## Dependence of the minimum direct gap of ZnS (zinc blende) on thickness of a film with (110) faces

Calculations with PBEsol in VASP are used to find the thickness of a film with (110) faces that gives ZnS (zinc blende) a minimum direct gap of 2.32 eV, with a tolerance of 0.01 eV. Runs are available at 5.7, 9.5, 13.3 and 17.1 Å and at no intermediate or further settings.

The first calculation is done at 5.7 Å and gives 2.48 eV. The first run used a setting at one end of the available range, and the result was too high. Only settings on one side are therefore left, and 13.3 Å was run next. It gave 2.32 eV. This meets the target within the tolerance. The search stops here, with two runs made in total.